This entry determines the pressure at which the lattice parameter a of Si5Ge4Sn (R3m) reaches 3.936 Å, within 0.003 Å, using MACE-MPA-0 calculations in MACE. The data cover the settings 0, 1, 2 and 4 GPa and no others.

At 0 GPa, the starting point, the result is 4.000 Å. Given that pressure usually shortens the lattice parameters, and that the present result is too high, the search continues with 1 GPa. The value there is 3.982 Å.

A straight line through the last two runs reaches the target at about 3.6 GPa. The nearest available setting is 4 GPa, which gives 3.935 Å. Here the result is close enough to 3.936 Å to fall within the tolerance, which ends the search.